Setting the minimum direct gap of ZrHfSe4 (single layer) through the strain along the line at right angles to a shortest lattice vector under uniaxial stress

At what strain along the line at right angles to a shortest lattice vector under uniaxial stress does the minimum direct gap of ZrHfSe4 (single layer) come to 0.223 eV, within 0.010 eV? The runs below, done with PBE in VASP 6.6.1, answer this. Before these calculations, the structures had been relaxed with PBEsol. I should say that runs are possible at -2.4, -1.2, 0, +1.2 and +2.4 % and at nothing in between.

The first run was at -1.2 %, with a result of 0.316 eV. That is too high, and from one run alone it isn't clear which way to go, so the second run was at -2.4 %. It gave 0.224 eV. This result is close enough to 0.223 eV, so no further runs are needed. The search took two runs in total.